A density of states near the Fermi level of 0.317 states/eV per atom, within 0.020 states/eV per atom, is sought among 10 crystals of four elements. Candidates are calculated one after another with revPBE in GPAW 26.7.0. The calculations used structures relaxed beforehand with r2SCAN.

The mean atomic mass of each candidate is already known. It is listed below.

```
candidate,mean atomic mass (u)
Y2AsTe2S (P-3m1),90
PtIrWMo (Pmm2),167
Ba2TaBiO6 (P4/mmm),76
Ba2TaAsO6 (P4/mmm),63
Be3InBi2P (P-6m2),84
Si3Ge2PbC2 (Cmm2),58
HfTi3Si2Ge2 (Pm),65
Be3InSb2P (P-6m2),59
Ba2TaPO6 (P4/mmm),58
In3Ag3BiSb (Pm),125
```

Earlier results for crystals of four elements suggest a rule. A higher mean atomic mass mostly comes with a higher density of states near the Fermi level. Candidates were chosen with this in mind. First, Y2AsTe2S is tried. It gives a density of states near the Fermi level of 0.845 states/eV per atom. This is too high. A crystal with a lower mean atomic mass is next. This is Ba2TaPO6, with a mean atomic mass of 58 u. It gives 0.048 states/eV per atom. The last two results define a straight line. It reaches the target near a mean atomic mass of 69 u. HfTi3Si2Ge2, with 65 u, is closest. It yields 0.310 states/eV per atom. This is the crystal that was looked for. No further crystals were checked.